This section searches 13 crystals of space group I4/mmm that contain arsenic for a shear modulus of 7 GPa, within 1 GPa. Calculations are done individually with UPET, using PET-OMat-S. Values of formation energy for each candidate, from earlier calculations, are listed below.

| candidate | formation energy (eV/atom) |
|---|---|
| La12AlGaAs2 | −0.3837 |
| LaMnBiAs | −0.6211 |
| ZrPd7As2 | −0.5502 |
| SrVAs2 | −0.6819 |
| SrMnBiAs | −0.4810 |
| Cd2Pt10AsP | −0.2904 |
| Rb5Cd2As3 | −0.1744 |
| Cs5Cd2As3 | −0.1562 |
| K5Cd2As3 | −0.2504 |
| Na5Cd2As3 | −0.3385 |
| ScPd7As2 | −0.5860 |
| Hf4As4C | −0.3744 |
| CaMnBiAs | −0.4388 |

For crystals of space group I4/mmm that contain arsenic, earlier results indicate that a higher formation energy mostly goes with a lower shear modulus. The next candidate is chosen on this basis. LaMnBiAs is calculated first and gives 39 GPa. Too high. Moving to a higher formation energy, the next run is K5Cd2As3 (formation energy −0.2504 eV/atom), with a result of 12 GPa. A straight line through the last two results puts the target at a formation energy of about −0.1818 eV/atom. Of the remaining candidates, Rb5Cd2As3 comes nearest (−0.1744 eV/atom), and it gives 10 GPa. The result exceeds the target. The next candidate has a higher formation energy: Cs5Cd2As3 (−0.1562 eV/atom), which gives 8 GPa. This crystal is the one sought, and the search ends.